**Exercise: a search through zirconium-doped crystals for a chosen change in volume per atom**

Which of 12 zirconium-doped crystals has a change in volume per atom of 2.2 %, within 0.1 %? We calculate the change in volume per atom with r2SCAN+D3(BJ)-ATM in the unnamed plane-wave code, one candidate at a time.

Earlier calculations give the distance to the site's neighbours of each candidate, listed in the table below.

```
candidate   crystal structure                      defect  mean distance to neighbours (Å)
Pd                        fcc  Zr-doped, cell of 27 atoms                             2.76
Nb2O5                    C2/c  Zr-doped, cell of 28 atoms                             2.10
HfS3                   P2_1/m  Zr-doped, cell of 48 atoms                             2.64
LiNbO3                    R3c  Zr-doped, cell of 40 atoms                             2.12
NbB2                   P6/mmm  Zr-doped, cell of 24 atoms                             2.46
YS2                      C2/m  Zr-doped, cell of 24 atoms                             2.69
In5AgSe4S4              P-42m  Zr-doped, cell of 28 atoms                             2.50
TaVC2                  P4/mmm  Zr-doped, cell of 32 atoms                             2.21
CaTa4O11               P6_322  Zr-doped, cell of 32 atoms                             2.08
InAs              zinc blende  Zr-doped, cell of 54 atoms                             2.62
ScPtSb           half-Heusler  Zr-doped, cell of 48 atoms                             2.72
SnSe2               CdI2 type  Zr-doped, cell of 27 atoms                             2.72
```

Earlier results for zirconium-doped crystals show that those with a larger distance to the site's neighbours mostly have a smaller change in volume per atom. We use this to guide the choice.

Starting with Zr-doped YS2, we get a change in volume per atom of −1.8 %. Since we are below the target, we move to a smaller distance to the site's neighbours and try Zr-doped CaTa4O11, with a distance to the site's neighbours of 2.08 Å. This gives 2.2 %. At 2.2 %, the result for Zr-doped CaTa4O11 meets the target of 2.2 %. In total, two runs were made.